Density of ZrHfCN (P4/mmm) as a function of pressure

This section searches for the pressure that gives ZrHfCN (P4/mmm) a density of 10.04 g/cm³, with a tolerance of 0.01 g/cm³. All runs use PBE, as implemented in CP2K. The available settings are limited to 0, 1.5, 3 and 4.5 GPa.

A first calculation at 0 GPa gives 9.92 g/cm³. So far the value is too low. The next setting, 1.5 GPa, is chosen on the side indicated by the fact that pressure raises the density, and it gives 9.98 g/cm³. The last two runs, joined by a straight line, point to about 3.0 GPa. At 3 GPa, the nearest available setting, the result is 10.04 g/cm³. With this result inside the tolerance, the search is complete after three runs.